Screening films that contain indium by ionisation energy

Using HSE06 in VASP, I calculate the ionisation energy of 11 films that contain indium one at a time until one gives 7.96 eV within 0.08 eV. The geometries used here had been relaxed with PBEsol in advance.

From earlier calculations, I already have the band gap for every candidate:

```
candidate          crystal structure    film  band gap (eV)
Ga4InAs5(100)                    I-4  18.2 Å           1.43
AlInCu2O4(11-20)               P-3m1   7.7 Å           1.54
In3SbP2(11-20)                  P3m1   4.3 Å           2.22
Al2InP3(010)                    Imm2  17.8 Å           1.66
AlGaInSb3(11-20)                P3m1   4.4 Å           1.79
InCuSe2(110)                   I-42d   8.2 Å           1.58
AlIn2SbAs2(11-20)               P3m1   8.7 Å           1.63
AlInSbP(11-20)                  P3m1   8.5 Å           2.01
NbInO4(001)                     P2/c   5.1 Å           4.24
YInTeSe(11-20)                   R3m   4.2 Å           2.33
ScAl2InO6(010)                P2_1/c   7.7 Å           4.01
```

For films that contain indium, a larger band gap has mostly gone with a higher ionisation energy in earlier results, and this guided my choice.

1. My first calculation is for ScAl2InO6(010) and gives 7.41 eV.
2. The result is too low. I move to a larger band gap and try NbInO4(001) (4.24 eV), which gives 8.01 eV.

This crystal meets the target of 7.96 eV, which ends the search.